Which strain along [0001] under uniaxial stress gives AlGaIn2O6 (R3) a minimum direct gap of 1.96 eV, within 0.01 eV? Each run is a PBE calculation in Quantum ESPRESSO. Runs are limited to 0, +1, +2 and +3 %.

Starting at 0 %, the result is 1.99 eV.

First run at an extreme setting: the value is too high. All remaining settings lie on one side of it. Next is +1 %, with a result of 1.96 eV.

That is near enough to 1.96 eV, so the search ends after two runs.